To find the share of In replaced by Ga that brings the mean nearest-neighbour distance of InSe (single layer) to 2.453 Å (tolerance 0.006 Å), we ran a series of PBEsol calculations in GPAW. Within this study, runs can be made at 0, 25, 62.5, 87.5 and 100 % and at no other setting.

A first calculation at 25 % results in 2.548 Å. A second run at 0 %, made because the first value was too high and the direction not yet known, yields 2.636 Å. From a straight line through the two most recent points, the target lies at roughly 52 %. At 62.5 %, the closest setting available, we obtain 2.490 Å. The linear estimate from the last two runs is about 78 %. Choosing the nearest setting, 87.5 %, gives 2.470 Å. The last step went in the right direction but not far enough, so we continued to 100 %, which gives 2.456 Å. Since this result is within the tolerance, no further runs were needed. In total, the search took five runs.

All calculations from this search appear in the following table, in the order in which they were run.

\begin{tabular}{lr}
\hline
share replaced (\%) & mean nearest-neighbour distance (Å) \\
\hline
25 & 2.548 \\
0 & 2.636 \\
62.5 & 2.490 \\
87.5 & 2.470 \\
100 & 2.456 \\
\hline
\end{tabular}